We want to find the biaxial strain in its plane at which BN (single layer) has a minimum direct gap of 5.983 eV, give or take 0.010 eV. To do so, we run calculations with HSE06@PBE in GPAW 26.7.0. The crystal structures used here had been relaxed beforehand with a different method, PBEsol. The calculations can only be carried out at a fixed set of settings, namely -1, 0, +1 and +2 %.

At 0 %, the starting point, the result is 6.134 eV. That is too high, and a single run does not show which way to move, so a second run is made at +1 %. It gives 6.055 eV. The last two points, joined by a straight line, suggest about +1.9 %. So the next run is at +2 %, the nearest setting, with a result of 5.976 eV. The value now falls within the accepted range around the target, so the search is complete after three runs.